## The electron affinity of single layers and the search for a wanted value

Which of 9 single layers has an electron affinity of 3.8 eV, within 0.1 eV? Calculations with rVV10 in VASP answer this, one candidate at a time. All structures had first been relaxed with PBEsol, and the present calculations were carried out on these relaxed structures.

The table below gives the band gap of every candidate, taken from earlier calculations.

| candidate | band gap (eV) |
|---|---|
| PtO2 | 1.72 |
| SnO2 | 2.68 |
| Sb4Se5S | 0.47 |
| AlN | 2.73 |
| GeSiO3 | 4.23 |
| Bi4Se5S | 0.82 |
| As4Se5S | 0.72 |
| BN | 4.42 |
| WMoSe4 | 1.55 |

Earlier results for single layers show that those with a larger band gap mostly have a smaller electron affinity. This guides the choice among the candidates. A first calculation, for As4Se5S, gives 4.6 eV. Being too high, this points towards a larger band gap. The candidate WMoSe4, with a band gap of 1.55 eV, gives 3.8 eV. That agrees with 3.8 eV within the tolerance, so this crystal is the one we were looking for.